The aim is to find the biaxial strain in the (110) plane at which the in-plane stress of NiPtSi (half-Heusler) reaches -5.91 GPa, within 0.50 GPa. This is determined by calculations with SevenNet-0 in SevenNet. The setting can take only the values -3, -1.5, +1.5 and +3 %, and no others are available for calculation.

The first run, at +3 %, gives 2.86 GPa.

At this stage the result was too high. It is known that more stretching needs more tensile stress. Accordingly, the search moved to +1.5 %, where the calculated value was 1.78 GPa.

The direction was correct, though the step was too small. At -1.5 %, further along, the result is -2.66 GPa.

The straight line through the two most recent points crosses the target at about -3.7 %. A run at -3 %, the nearest available setting, gives -6.24 GPa.

As this is within the tolerance of the target value, no further runs were made. The search required four runs.